Calculations with PBEsol in GPAW, one candidate at a time, are to find which of 13 crystals of space group C2/m has a formation energy of -2.954 eV/atom within 0.100 eV/atom.

For all candidates, the mean atomic mass is known in advance:

| candidate | mean atomic mass (u) |
|---|---|
| TiFe2 | 53.19 |
| CaMgCdO3 | 37.46 |
| ZrTiN2 | 41.78 |
| TiTa2VC4 | 63.59 |
| TaMo5N6 | 62.06 |
| ZrHf2TiO8 | 52.01 |
| Ti3NbO8 | 30.37 |
| VW2Ge6 | 94.93 |
| MnFeCo2 | 57.16 |
| Si5Pb | 57.94 |
| AlGaInTe3 | 99.05 |
| BiSbTe4 | 140.19 |
| TaNbC2 | 74.47 |

Since earlier results for crystals of space group C2/m mostly pair a higher mean atomic mass with a higher formation energy, the search is steered accordingly. The search starts with Si5Pb, which gives 0.183 eV/atom. Since the result lies above the target, the next candidate should have a lower mean atomic mass. The choice is CaMgCdO3 (37.46 u), giving -2.172 eV/atom. The last two results, joined by a straight line, point to a mean atomic mass of about 30.66 u. Of the remaining crystals, Ti3NbO8, with 30.37 u, is closest and gives -2.986 eV/atom. This crystal is therefore the one sought, found after three runs.